### Control of the share of C replaced by B to set the lattice parameter c of TiTa2NbC4 (P2/m)

The target is a lattice parameter c of 5.4226 Å ± 0.0010 Å for TiTa2NbC4 (P2/m). The share of C replaced by B is varied and each setting is evaluated with PBEsol in VASP. Calculations are available only at the following settings: 0, 6.25, 12.5 and 25 %.

At 6.25 %, the initial calculation yields 5.4196 Å. This is below the target. A second run at 12.5 % establishes the direction and gives 5.4226 Å. This meets the target of 5.4226 Å within tolerance, and the search stops.